Among 13 point defects in crystals that contain hafnium, we are looking for one with a maximum gap near the Fermi level of 2.8 eV, within 0.1 eV. We compute the maximum gap near the Fermi level for one crystal after another, using r2SCAN in the unnamed code. The table below lists the distance to the site's neighbours for each candidate, taken from earlier calculations.

| candidate | crystal structure | defect | mean distance to neighbours (Å) |
|---|---|---|---|
| SrHfO3 | Pnma | 25% Ta | 2.0236 |
| HfSi4C5 | I-4 | N-doped, cell of 40 atoms | 1.9357 |
| HfTiO4 | Pmc2_1 | Zr-doped, cell of 24 atoms | 2.0284 |
| ZrHf2Ni4Sb4 | I-42m | Rh-doped, cell of 44 atoms | 2.6616 |
| Hf2TiSe4S2 | – | As-doped, sheet, cell of 27 atoms | 2.6570 |
| HfTiSe4 | – | La-doped, sheet, cell of 36 atoms | 2.9302 |
| HfSiO4 | I4_1/amd | 25% V | 2.1237 |
| HfCu2Se3 | C2/m | P-doped, cell of 24 atoms | 2.5321 |
| BaHfN2 | P4/nmm | Si-doped, cell of 32 atoms | 2.5392 |
| ZrHfSi2O8 | Cm | 25% V | 1.9457 |
| HfSe2 | – | Te-doped, sheet, cell of 48 atoms | 2.8949 |
| CaHf2PbO6 | Imm2 | La-doped, cell of 40 atoms | 2.4842 |
| HfSn3O8 | C222 | Sb-doped, cell of 48 atoms | 2.0567 |

Earlier results give a useful rule for point defects in crystals that contain hafnium: where the distance to the site's neighbours is larger, the maximum gap near the Fermi level is mostly smaller. We let this guide the choice. The first candidate is Zr-doped HfTiO4, which gives 3.2 eV. The result exceeds the target. The next choice, HfSiO4 with 25% V, has a larger distance to the site's neighbours of 2.1237 Å and gives 1.1 eV. Linearly, the last two results point to a distance to the site's neighbours near 2.0466 Å. The closest candidate still open is Sb-doped HfSn3O8 at 2.0567 Å, which gives 2.8 eV. That matches the target of 2.8 eV, and we can stop after three runs.